Searching among crystals of space group C2/m that contain tellurium for a crystal with a set volume per atom

Using MACE-MPA-0 in MACE, I calculate the volume per atom of 9 crystals of space group C2/m that contain tellurium one at a time until one reaches 22.482 Å³ within 0.400 Å³. For every candidate, the mean atomic mass is known in advance and given below.

| candidate | mean atomic mass (u) |
|---|---|
| Mn3FeTe4 | 91.38 |
| Sn4TeSeS2 | 93.19 |
| Pb4Te2SeS | 149.38 |
| GeSnTe2 | 111.63 |
| Pb4TeSeS2 | 137.44 |
| Ge4TeSeS2 | 70.15 |
| Sb4TeSeO4 | 75.76 |
| NbTe2 | 116.04 |
| KHgTe | 122.43 |

Earlier results for crystals of space group C2/m that contain tellurium show that those with a higher mean atomic mass mostly have a larger volume per atom. I use this to choose the next candidate.

The first candidate is GeSnTe2, with a volume per atom of 29.788 Å³.

Too high, so I move to a lower mean atomic mass and pick Ge4TeSeS2 (70.15 u). The result is 22.450 Å³.

This is the crystal I was looking for, so the search ends here.